# Screening of crystals that contain aluminium for a target maximum zone-centre phonon frequency without LO shift

From a set of 10 crystals that contain aluminium, a crystal with a maximum zone-centre phonon frequency without LO shift of 965.0 cm⁻¹, within 10.0 cm⁻¹, is to be found by successive SevenNet-l3i5 calculations with SevenNet 0.13.0.

The following table gives the mean atomic mass of each candidate, which is known in advance.

<table>
<tr><th>candidate</th><th>structure</th><th>mean atomic mass (u)</th></tr>
<tr><td>NbAlPb2O6</td><td>P4/mmm</td><td>63</td></tr>
<tr><td>LaYAl2O6</td><td>Pm</td><td>38</td></tr>
<tr><td>YSc4AlN6</td><td>C2</td><td>32</td></tr>
<tr><td>AlBN2</td><td>Pmn2_1</td><td>16</td></tr>
<tr><td>ScAlCdTe4</td><td>I-4</td><td>99</td></tr>
<tr><td>Al2SiGeO7</td><td>Cm</td><td>24</td></tr>
<tr><td>YAl3O6</td><td>C2/m</td><td>27</td></tr>
<tr><td>AlN</td><td>wurtzite</td><td>20</td></tr>
<tr><td>Al4InN5</td><td>R-3m</td><td>29</td></tr>
<tr><td>MgAl4SnO8</td><td>F-43m</td><td>27</td></tr>
</table>

In previous results for crystals that contain aluminium, the mean atomic mass and the maximum zone-centre phonon frequency without LO shift tend to move in opposite directions, so a higher mean atomic mass is taken to indicate a lower maximum zone-centre phonon frequency without LO shift when candidates are selected. For AlN, chosen as the starting candidate, the maximum zone-centre phonon frequency without LO shift is found to be 729.1 cm⁻¹. Since this result is too low, a crystal with a lower mean atomic mass is selected next: AlBN2, with 16 u, which gives 960.5 cm⁻¹. This result is within the tolerance, so this crystal was identified as the one sought.